Which number of layers brings the electron affinity of MgH2O2 (P-3m1) to 0.599 eV, give or take 0.001 eV? Runs with r2SCAN+D4 in VASP settle it. The structures themselves come from an earlier relaxation with PBE+D3(BJ). The available runs cover 1, 2, 3 and 5 layers and nothing in between.

A first run at 1 layer returns 0.760 eV. An extreme setting was tried first, and the result was too high. The settings on the far side of it do not exist, so the search turns to 2 layers. This run gives 0.623 eV. Since the last step helped but fell short, the next run is at 3 layers, further in the same direction. It returns 0.599 eV. The run at 3 layers gives 0.599 eV, close enough to 0.599 eV, and the search ends after three runs.

Here are all the runs from this search, in the order they were carried out.

```
layers  electron affinity (eV)
1                        0.760
2                        0.623
3                        0.599
```